Searching among crystals of space group F-43m for a chosen longitudinal speed of sound

Which of 9 crystals of space group F-43m has a longitudinal speed of sound of 3.53 km/s, within 0.20 km/s? Calculations with SevenNet-0 in SevenNet are run for one candidate at a time.

The mean nearest-neighbour distance of every candidate is known from earlier calculations. The following table collects these values.

| candidate | mean nearest-neighbour distance (Å) |
|---|---|
| KNaNbSbO6 | 2.1720 |
| TaMnAlRu | 2.6426 |
| Sc2ZnN2F2 | 2.1600 |
| SiCO4 | 1.4161 |
| TiNbCo4 | 2.5000 |
| YHfNi4 | 2.6154 |
| LiYbRhSb | 2.8659 |
| CsKGaAgF6 | 2.2313 |
| TaNbV4 | 2.6671 |

In crystals of space group F-43m, the longitudinal speed of sound and the mean nearest-neighbour distance have mostly varied in opposite directions in earlier results. The search relies on this tendency when choosing candidates.

For the first candidate, TiNbCo4, the longitudinal speed of sound is 5.68 km/s. This result is too high. A crystal with a larger mean nearest-neighbour distance is taken next. This is LiYbRhSb, with a mean nearest-neighbour distance of 2.8659 Å, and it gives 3.69 km/s. It meets the target of 3.53 km/s within the tolerance. The search ends after two runs.